## Finding the pressure that gives RuP2 (Pnnm) a wanted volume per atom

Question: at what pressure is the volume per atom of RuP2 (Pnnm) equal to 13.913 Å³, within 0.040 Å³? Method: PBE calculations with the unnamed plane-wave code. Keep in mind that runs can be done at 0, 4, 8 and 12 GPa and nowhere in between.

Start with 4 GPa: the result is 14.413 Å³.
The value is too high. Since pressure lowers the volume per atom, the next setting to try is 12 GPa, which gives 13.901 Å³.
The result is within the tolerance, so no more runs are needed. The search took two runs.